### Matching a wanted substitution energy within a set of point defects in crystals that contain silicon

We looked for a crystal with a substitution energy of 2.0 eV, within 0.2 eV, among 11 point defects in crystals that contain silicon. Each candidate was calculated in turn with LDA in VASP. Previous calculations supplied the change in volume per atom of all candidates, which are set out in the following table.

| candidate | crystal structure | defect | change in volume (%) |
|---|---|---|---|
| Si2N2O | Cmc2_1 | Cl-doped, cell of 30 atoms | 3.65 |
| SrSi2 | P4_132 | Pb-doped, cell of 24 atoms | 3.68 |
| CoNi3Si8 | Pmmm | Cu-doped, cell of 24 atoms | 1.71 |
| SiO2 | I-42d | Ga-doped, +1% biaxial strain in the (001) plane, cell of 24 atoms | 3.05 |
| TiMoSi2 | Pmm2 | Ge-doped, cell of 32 atoms | 0.46 |
| SiGe | Pm | Al-doped, cell of 32 atoms | 0.71 |
| NiPtSi2 | Pmn2_1 | Zn-doped, cell of 32 atoms | 1.58 |
| Zr3Si5C8 | P-4 | Sb-doped, cell of 32 atoms | 2.43 |
| Si9Ge3N16 | P1 | O-doped, cell of 28 atoms | 1.35 |
| CoNiSi4 | R-3m | Ga-doped, cell of 24 atoms | 0.87 |
| TiSi2 | Cmcm | Ta-doped, cell of 30 atoms | 0.50 |

Earlier results for point defects in crystals that contain silicon had shown that those with a larger change in volume per atom mostly had a higher substitution energy, and this guided the choice.

Starting with Sb-doped Zr3Si5C8, the calculation gave 2.3 eV. The result exceeded the target, and a candidate with a smaller change in volume per atom was chosen, Cu-doped CoNi3Si8 at 1.71 %. This gave 2.1 eV. It was thus the crystal that had been looked for, with a result matching the target of 2.0 eV.